# Tuning the volume per atom of CoNi6PtSi8 (Pm) by biaxial strain in the (001) plane

At which biaxial strain in the (001) plane does CoNi6PtSi8 (Pm) have a volume per atom of 12.379 Å³, to within 0.020 Å³? We address this with PET-OMat-S calculations in UPET. Calculations could be carried out at -3, -2, -1 and 0 % and at no other settings.

At −3 %, the calculation yields 12.135 Å³. The result so far is too low. It is known that stretching a crystal usually gives it more volume. The next run therefore uses −2 %. It gives 12.255 Å³. By a linear estimate, the target lies at roughly −1.0 %. The run is made at −1 %, the nearest available setting. It returns 12.377 Å³. The result falls within the tolerance. In total, the search took three runs.